I looked for the biaxial strain in the (0001) plane that brings the volume per atom of V3BiSb (R-3m) to 17.742 Å³, within 0.020 Å³, using PBEsol in Quantum ESPRESSO. We can only run at -0.5, 0, +0.5 and +1 %, which means the closest match among those is the best we can report.

At 0 %, the first calculation comes out at 17.703 Å³.

The current value is too low, and stretching a crystal usually gives it more volume. That makes +0.5 % the sensible next step. It gave 17.792 Å³.

No setting hits the target here. 0 % and +0.5 % are neighbours, and 17.742 Å³ lies between their results, but neither lands within the tolerance. The closest is 0 %, with 17.703 Å³. A straight line between the two results reaches 17.742 Å³ at about +0.22 %.